### Finding a crystal with a chosen bulk modulus among crystals that contain arsenic

Among 10 crystals that contain arsenic, we are looking for one whose bulk modulus is 56.12 GPa, to within 1.00 GPa. Each candidate is calculated in turn with SG4 in VASP. Here are the values of mean nearest-neighbour distance for the candidates, known from earlier calculations.

```
candidate      structure  mean nearest-neighbour distance (Å)
In2SbAs            P-4m2                                2.699
Al4GaSb2As3        I-4m2                                2.518
AlTlAsP              R3m                                2.436
In2SbAs             Pmm2                                2.693
InCdAsTe             R3m                                2.666
Al4GaAs3N2         I-4m2                                2.210
Ga2In5As7            R3m                                2.553
InAs         zinc blende                                2.634
Al4GaAs3P2         I-4m2                                2.409
In2SbAs           Pmn2_1                                2.677
```

Earlier results for crystals that contain arsenic show that those with a larger mean nearest-neighbour distance mostly have a lower bulk modulus. We use this to guide the choice among the candidates. We begin with In2SbAs (Pmm2), which gives 48.63 GPa. We are too low, which points to a crystal with a smaller mean nearest-neighbour distance. With 2.634 Å, InAs fits, and it gives 56.22 GPa. So this crystal is the one we were searching for, and we can stop here.